The aim of this numerical experiment is to find the shear strain between [110] and [001] at which the band gap of CaO (rock salt) reaches 5.384 eV, within 0.006 eV, using LMBJ calculations in VASP. The crystal structures were taken from an earlier relaxation with r2SCAN. Only the settings 0, +1.5, +3 and +4.5 % are admissible in the runs, which means that the search proceeds over these values alone.

At +1.5 %, the starting point of the search, the result is 5.431 eV.

Since the value is too high and a single point cannot indicate which way to proceed, a second run at +4.5 % follows. It gives 5.372 eV.

The target is enclosed by the values at +1.5 % and +4.5 %. A run at the intermediate setting +3 % gives 5.403 eV.

The search ends without a setting that satisfies the tolerance. Settings +3 % and +4.5 % are neighbours and their results enclose the target of 5.384 eV, yet both miss it by more than allowed. Interpolating linearly between them places the target near +3.9 %, while the closest actual result, 5.372 eV, belongs to +4.5 %.